For Ti2WMoSi4 (Pmm2), the strain along [100] under uniaxial stress is varied until the uniaxial stress reaches 0.8 GPa within 0.1 GPa. Each run is a PET-OMAD-S calculation in UPET. The data set covers -1, -0.5, +0.5 and +1 % and no intermediate settings.

At +1 %, the starting run gives 1.3 GPa. The value so far is too high. Since more stretching needs more tensile stress, the next run uses +0.5 %, which gives 0.8 GPa. Since this lies within the tolerance of the target, no further runs are needed.